This section seeks the biaxial strain in the (0001) plane at which ZnBeTeSe (P3m1) attains a strain normal to the plane of 0.6 %, to within 0.1 %, using PBE as implemented in Quantum ESPRESSO 7.5. Calculations are available only at -1.5, -0.75, +0.75 and +1.5 %, so the answer can be given only in terms of these settings.

A first calculation at +1.5 % gives a value of -0.7 %. The value obtained so far is too low, and since a crystal that is stretched in a plane usually gets thinner across it, the next run was placed at +0.75 %, which gave -0.3 %. The last two runs, joined by a straight line, suggest that the target lies at about -0.94 %. The next run therefore uses -0.75 %, the nearest setting available, and gives 0.3 %. A linear estimate from the two latest runs gives about -1.50 % for the target, and the nearest available setting, -1.5 %, produces 0.6 %. Since this agrees with the target of 0.6 % within the tolerance, no further runs are needed.